At which biaxial strain in the (0001) plane does the in-plane stress of GeSb2Te2Se2 (R-3m) come to 1.04 GPa, within 0.20 GPa? We answer this with LDA calculations in CP2K. Only the settings -3, -1.5, +1.5 and +3 % are available for runs.

At -3 %, the first run gives -1.79 GPa.

So far the result is too low, and more stretching needs more tensile stress. The search therefore moves to -1.5 %, giving -0.96 GPa.

The last two runs, joined by a straight line, point to about +2.1 %. The nearest setting available is +1.5 %, which gives 1.10 GPa.

The result meets the target of 1.04 GPa within tolerance, and the search is complete.

Summary of all runs so far, in the order they were made:

```
strain (%)  in-plane stress (GPa)
-3                          -1.79
-1.5                        -0.96
1.5                          1.10
```